We have 16 crystals of space group Cm. We want one with a minimum direct gap of 0.50 eV, give or take 0.10 eV. Each candidate is calculated separately with PBEsol in VASP 6.6.1. For each candidate, the formation energy has been calculated before. These values are collected below.

| candidate | formation energy (eV/atom) |
|---|---|
| HfTiN2O | −2.14 |
| Zr3Hf3N4O6 | −2.82 |
| Lu2ScNbO7 | −3.34 |
| YSc4In2N7 | −1.38 |
| MgSiGeSnN4 | −0.51 |
| Li3AuH4O4 | −1.30 |
| Y2Sc2Al3N7 | −1.52 |
| ScIn5N6 | −0.31 |
| Mg2Zn5CdO8 | −1.72 |
| ZrHfPb2Se6 | −0.80 |
| Zn3Cd4Te6Se | −0.41 |
| MgAl4GeN6 | −1.22 |
| KPH2SeO3 | −1.55 |
| Si3GeSn | 0.08 |
| YAl2GaO6 | −2.86 |
| VGaC2 | 0.41 |

Here is a useful pattern from earlier results. Among crystals of space group Cm, the minimum direct gap is mostly smaller when the formation energy is higher. This guides the search.

First we calculate YSc4In2N7. The result is 0.84 eV. The result is above what we want. We turn to MgAl4GeN6, which has a higher formation energy of −1.22 eV/atom. Its calculation gives 3.17 eV. Here the rule of thumb fails. MgAl4GeN6 moved us away from the target. The formation energy does not explain everything. We continue. Since the result lies above the target, the next candidate should have a higher formation energy. The choice is Si3GeSn (0.08 eV/atom), giving 0.52 eV. Here we have found the crystal we were looking for. No more candidates need checking.